**HfTiN (Pmn2_1): the strain along [010] under uniaxial stress required for a prescribed uniaxial stress**

To determine at which strain along [010] under uniaxial stress the uniaxial stress of HfTiN (Pmn2_1) comes to 2.51 GPa (within 0.30 GPa), we performed a series of PET-OMat-S calculations with UPET 0.3.1. Runs can be carried out only at -1.6, -0.8, +0.8 and +1.6 %, with no intermediate settings.

Starting at −0.8 %, we obtain −1.30 GPa. So far the value is too low. It is known that more stretching needs more tensile stress, and the search therefore continues with +0.8 %, for which we obtain 1.44 GPa. The linear estimate based on the last two runs is about +1.42 %, and the closest setting that can be used, +1.6 %, gives 2.42 GPa. Since this is within the tolerance, the search is complete after three runs.